Determination of the biaxial strain in the (001) plane at which Cr2WMoN4 (Pmm2) attains a specified density

For Cr2WMoN4 (Pmm2), the biaxial strain in the (001) plane is to be found at which the density equals 10.19 g/cm³ within 0.02 g/cm³. Runs are made with PBEsol in VASP. Runs are limited to the following settings: -1.5, -0.75, 0, +0.75 and +1.5 %.

Starting at 0 %, the calculation yields 10.08 g/cm³.

The current value being too low, the next setting is taken on the side indicated by the fact that stretching a crystal usually lowers its density. At -1.5 %, 10.30 g/cm³ is found.

From a straight line through the two latest points, the target is expected at about -0.75 %. A run at -0.75 %, the nearest possible setting, gives 10.19 g/cm³.

The result agrees with the target, 10.19 g/cm³, to within the tolerance. The search is therefore stopped.